For Fe2Co2N (P4/mmm), the biaxial strain in the (001) plane giving a volume per atom of 10.78 Å³ within 0.02 Å³ is located with PBE calculations in VASP. Runs exist for -1.6, -0.8, 0, +0.8 and +1.6 % and for no other setting.

We start at 0 %, which gives 10.55 Å³.

As stretching a crystal usually gives it more volume and the result so far is too low, the search moves to +0.8 %, giving 10.66 Å³.

A linear estimate from the last two runs puts the target at about +1.67 %. The nearest setting available is +1.6 %, which gives 10.78 Å³.

The target of 10.78 Å³ is thus met within tolerance, after three runs.

All runs described above are listed below in the order in which they were performed.

```
strain (%)  volume per atom (Å³)
0                          10.55
0.8                        10.66
1.6                        10.78
```